Calculations with r2SCAN+D3(BJ)-ATM in the unnamed code were performed for one candidate at a time, to identify which of 10 crystals of two elements has a density of 5.796 g/cm³ within 0.500 g/cm³.

Known values of the mean atomic mass for the candidates are as follows.

```
candidate,mean atomic mass (u)
TiS2 (I4_1/amd),37.33
AgPd (R-3m),107.15
GeC (P6_3mc),42.32
ZnTe (zinc blende),96.49
PdPt (R-3m),150.75
SnO2 (P3_221),50.24
AuSn (NiAs type),157.84
AuPd (R-3m),151.69
MoP (WC type),63.46
SiO2 (P3_221),20.03
```

For crystals of two elements, earlier results indicate that the density tends to be higher when the mean atomic mass is higher. This was used to select the next candidate.

Starting with SiO2, the density comes out as 2.685 g/cm³. This is below the target, so a crystal with a higher mean atomic mass was chosen next: GeC, whose mean atomic mass is 42.32 u. It gives 5.945 g/cm³. With this result within the tolerance, the search is complete. It required two runs.